At which pressure does the volume per atom of ZrO2 (P4_2/nmc) come to 11.06 Å³, within 0.02 Å³? This question is answered here with PBEsol calculations in the unnamed code. Only the settings 0, 1.5, 3 and 6 GPa were available for the runs.

A first run was made at 1.5 GPa and gave 11.00 Å³.

It is known that pressure lowers the volume per atom. As the current value was too low, this pointed towards 0 GPa, and that run returned 11.09 Å³. Neither 0 GPa nor 1.5 GPa meets the tolerance, although the target of 11.06 Å³ lies between their results and the two settings are neighbours. The closest result is 11.09 Å³, from 0 GPa. Drawing a straight line between both results gives about 0.5 GPa for the target.